Calculations with PBE in VASP are used to find the biaxial strain in the (111) plane at which KSrHfBiO6 (F-43m) has a density of 6.893 g/cm³, to within 0.010 g/cm³. No settings other than -1.5, -0.75, 0, +0.75 and +1.5 % were considered in the runs.

The first calculation, at 0 %, results in 6.963 g/cm³.

So far the value is too high. +0.75 % is tried next, since stretching a crystal usually lowers its density. It gives 6.899 g/cm³. With this, the tolerance is satisfied. In total, two runs were made.